The aim is to find the biaxial strain in the (100) plane at which Ga4SbAs2P (Pm) has a volume per atom of 23.27 Å³ (within 0.03 Å³), using PBEsol calculations carried out with VASP. Only the settings -1.5, -1, -0.5 and 0 % were accessible in the calculations.

At 0 %, the initial value is 23.43 Å³.

So far the result is too high, and stretching a crystal usually gives it more volume. The search therefore moves to -0.5 %, where the value is 23.25 Å³.

That is close enough to 23.27 Å³, and the search concludes after two runs.